## Searching crystals of space group Pmmn for a wanted band gap

We looked for a crystal among 9 crystals of space group Pmmn whose band gap is 0.9 eV, with a tolerance of 0.1 eV. Each candidate was calculated in turn with r2SCAN+D3(BJ) in the unnamed plane-wave code. The table below lists the volume per atom of each candidate, taken from earlier calculations.

```
candidate,volume per atom (Å³)
Cu3Sn,13.7
LaTe2,31.7
Nb2S5,27.7
V2O5,12.4
TiClO,16.1
CuTe,22.5
Nb2O5,13.9
ZrHfO4,11.1
VClO,16.3
```

Among crystals of space group Pmmn, earlier results show that a smaller band gap is mostly found where the volume per atom is larger. This guided our choice.

First we calculated ZrHfO4: 4.8 eV.

The result is too high. Nb2S5, with a volume per atom of 27.7 Å³, is a candidate with a larger volume per atom, and it gives 0.9 eV.

Since this is within the tolerance of the target, we can stop here.